At which pressure does the volume per atom of Zr2Pb2N3F3 (Pmmm) reach 14.336 Å³, within 0.080 Å³? This section answers the question with PET-OMat-S calculations in UPET. Calculations are available only at 0, 5, 10 and 15 GPa.

At 0 GPa, the starting point, the value is 15.430 Å³.

It is known that pressure lowers the volume per atom. Given a result that is too high, the search continued with 5 GPa, which gave 14.812 Å³.

A straight line through the last two runs reaches the target at about 8.9 GPa. The nearest available setting is 10 GPa, which gives 14.309 Å³.

This satisfies the tolerance around the target 14.336 Å³, and the search concludes after three runs.